Which of 11 crystals with the rock-salt structure has an elastic constant C11 of 145.27 GPa, within 10.00 GPa? We calculate the elastic constant C11 for one candidate at a time with PBEsol in VASP.

For each candidate, the mean nearest-neighbour distance is known from earlier calculations. The table shows these values.

| candidate | mean nearest-neighbour distance (Å) |
|---|---|
| CaS | 2.82 |
| RbCl | 3.27 |
| RbH | 2.96 |
| YN | 2.43 |
| TiGe | 2.57 |
| ZnS | 2.51 |
| RbBr | 3.42 |
| GdSb | 3.09 |
| AgF | 2.44 |
| ThC | 2.65 |
| NbGe | 2.60 |

In earlier results for crystals with the rock-salt structure, the mean nearest-neighbour distance and the elastic constant C11 mostly move in opposite directions. A larger mean nearest-neighbour distance points to a lower elastic constant C11. This guides the search.

First we calculate TiGe. The elastic constant C11 is 277.55 GPa.

The result is above the target. Next is CaS, whose mean nearest-neighbour distance is larger, at 2.82 Å. It gives 138.92 GPa.

This is the one that was looked for. The search stops after two runs.